The target is a shear modulus of 53.7 GPa, within 2.0 GPa. There are 14 crystals that contain palladium to choose from. Candidates are calculated one by one, using SevenNet-l3i5 in SevenNet 0.13.0.

Earlier calculations give the formation energy of each candidate. The table lists them.

```
candidate       structure  formation energy (eV/atom)
In2NiPdSn4          P-3m1                      −0.214
Ni3Pd3Si2Ge           P-6                      −0.588
CoPd2Rh              C2/m                       0.111
Ni3Pd2               C2/m                       0.033
EuAl9NiPd           P-6m2                      −0.420
MnFe3CoPd3           Pmm2                      −0.056
GaNiAgPd               Cm                      −0.138
CoPd2PtSi4             Pm                      −0.562
PdPtSi       half-Heusler                      −0.725
Fe2PdPt5             Fmmm                      −0.113
NiPd2IrSi4             Pm                      −0.564
Ni2Pd               P-6m2                       0.070
PdPtTe2             P-3m1                      −0.316
NiPdTe4              C2/m                      −0.298
```

The choice is guided by earlier results. In crystals that contain palladium, the formation energy and the shear modulus mostly rise together. A higher formation energy points to a higher shear modulus.

Start with Ni3Pd3Si2Ge. The calculation gives 43.2 GPa. Too low. The next candidate needs a higher formation energy. That is EuAl9NiPd, at −0.420 eV/atom. Its result is 24.2 GPa. This step went the wrong way. EuAl9NiPd was chosen for its formation energy, but the result moved away. The formation energy alone does not decide. The search continues. We fall short of the target, so the next candidate is Ni3Pd2, with a higher formation energy of 0.033 eV/atom. Its result is 54.6 GPa. This crystal meets the target of 53.7 GPa. The search is complete.